In this exercise, the effective electron mass of 12 crystals of 5 elements is calculated candidate by candidate with TASK in GPAW, until one is found at 0.60 mₑ within 0.03 mₑ. The geometries were not optimized anew: they had been relaxed beforehand with r2SCAN.

We begin from the values of band gap found in earlier calculations, which are given for each candidate in the table.

| candidate | band gap (eV) |
|---|---|
| BaSrTaAlO6 (F-43m) | 4.668 |
| In4Cu2AsPSe4 (C222) | 0.376 |
| AlAgSiTeSe3 (P1) | 2.858 |
| MgHfCdGeO6 (R3) | 4.695 |
| CdCuAgSnSe4 (I-4) | 0.373 |
| ZrSi2Ge4SnO16 (Cm) | 3.650 |
| Mg3Zn2Cd5Se4S6 (P1) | 2.923 |
| BaCaScTaO6 (F-43m) | 4.313 |
| GaAuHg2Se3S (Cm) | 0.497 |
| Cu4Hg2GeSnS8 (Amm2) | 0.512 |
| Mg2ZnCd2Se2S3 (Cm) | 3.217 |
| AlAgSiTe3Se (P1) | 2.283 |

Among crystals of 5 elements, a larger band gap has mostly gone together with a larger effective electron mass in earlier results. We use this tendency to choose among the candidates.

The search starts at AlAgSiTeSe3, whose calculated effective electron mass is 0.77 mₑ.

Too high a value calls for a smaller band gap. The next candidate is AlAgSiTe3Se, at 2.283 eV, and it yields 0.61 mₑ.

The result matches the target of 0.60 mₑ within the tolerance, so this is the crystal we were looking for.